At which biaxial strain in the (001) plane does the density of Sr2Ti2Sb2OF2 (I4/mmm) reach 5.177 g/cm³, within 0.005 g/cm³? This is determined here through SevenNet-0 calculations in SevenNet 0.13.0. The admissible settings are limited to -1, 0, +1 and +2 %.

At 0 %, the initial calculation yields 5.245 g/cm³.

At this stage the result is too high. It is known that stretching a crystal usually lowers its density. The search therefore moves to +2 %, where the value is 5.176 g/cm³. With this result inside the tolerance, the search stops.